At which pressure does the maximum zone-centre phonon frequency without LO shift of Zr3Ni3Sb4 (I-43d) reach 280 cm⁻¹, within 1 cm⁻¹? Calculations with PBEsol in the unnamed code are used to find out. The accessible settings are limited to 0, 2.5, 5 and 7.5 GPa.

The first run, at 5 GPa, gives 297 cm⁻¹. Since the value is too high and one run cannot indicate the direction, 2.5 GPa is tried next and gives 289 cm⁻¹.

A linear estimate from the last two results puts the target near -0.3 GPa. The closest setting available, 0 GPa, gives 280 cm⁻¹. The target is reached at 0 GPa, which gives 280 cm⁻¹.

Below, the same runs appear in tabular form, earliest first.

| pressure (GPa) | max. phonon at Γ, no LO shift (cm⁻¹) |
|---|---|
| 5 | 297 |
| 2.5 | 289 |
| 0 | 280 |